# Strain along [010] under uniaxial stress and the band gap of BiSBr (Pnma)

The aim was to find the strain along [010] under uniaxial stress at which the band gap of BiSBr (Pnma) reached 2.194 eV, within 0.009 eV. Each run was an r2SCAN+rVV10 calculation in VASP. The settings open to the runs were limited to 0, +1.2, +2.4 and +3.6 %.

A first run was made at 0 %, giving 2.256 eV. Because the first run had already used an extreme setting and its value was too high, the search could only move in one direction. The next run used +1.2 %, which gave 2.195 eV. This met the target within the tolerance. In all, two runs were made.